Finding the biaxial strain in the (110) plane that gives Cd2SO (P4/mmm) a target in-plane stress

At what biaxial strain in the (110) plane does the in-plane stress of Cd2SO (P4/mmm) come to -0.78 GPa, within 0.20 GPa? To find out, we ran r2SCAN calculations in the unnamed code at several settings. Because runs can only be done at -1, -0.5, +0.5 and +1 %, the question has to be settled at one of these settings.

The search begins at -1 %, where the value is -1.87 GPa. Our current value is too low. Physics points the way here: more stretching needs more tensile stress. Following that, we moved to -0.5 % and obtained -0.91 GPa. With that, the result sits within the tolerance of the target, and the search closes after two runs.